Among 10 crystals of space group R-3m, we search for one with a band gap of 1.35 eV, within 0.20 eV. Candidates are calculated one at a time with HSE03 in the unnamed code. All structures had been relaxed with PBEsol before these calculations. The candidates, with their known mean atomic mass:

| candidate | mean atomic mass (u) |
|---|---|
| CuSbSe2 | 86 |
| MgNiO2 | 29 |
| Pb2SeS | 131 |
| MgCdO2 | 42 |
| CuSbTe2 | 110 |
| ScTlSe2 | 102 |
| GaTlSe2 | 108 |
| LiCoO2 | 24 |
| Hg6As3P | 146 |
| MgGeN2 | 31 |

The choice is guided by earlier results for crystals of space group R-3m: where the mean atomic mass is higher, the band gap is mostly smaller.

The search begins with MgGeN2, at 3.47 eV. This is too high, so a crystal with a higher mean atomic mass is next: CuSbSe2, at 86 u. It gives 0.00 eV. To raise the result, MgCdO2 is chosen for its lower mean atomic mass of 42 u. It gives 2.68 eV. Of the values computed in three runs, the one for MgCdO2 (2.68 eV) came closest. By those results and the search rule, the wanted crystal should have a mean atomic mass between 42 u and 86 u. No untried candidate falls there, so the search ends without a result.